## The pressure at which BaHfTi2O7 (Imma) reaches a chosen lattice parameter c

The target is a lattice parameter c of 10.4800 Å for BaHfTi2O7 (Imma), with a tolerance of 0.0200 Å, and the setting to be varied is the pressure. The calculations are done with MACE-MPA-0 in MACE 0.3.16. For this question, the available settings are 0, 4, 8, 12 and 16 GPa. Runs at any setting in between cannot be made.

Starting at 8 GPa, the calculation returns 10.5289 Å.

Pressure usually shortens the lattice parameters, as is known from physics. With the current value too high, this fixes the side on which the next setting lies, and 12 GPa was therefore run. Its result was 10.4500 Å.

Between the neighbouring settings 8 GPa and 12 GPa, the result passes through the target of 10.4800 Å, but neither setting itself lies within the tolerance. A straight line between their results suggests the target would be reached at about 10.5 GPa. The closest actual result is that of 12 GPa, namely 10.4500 Å.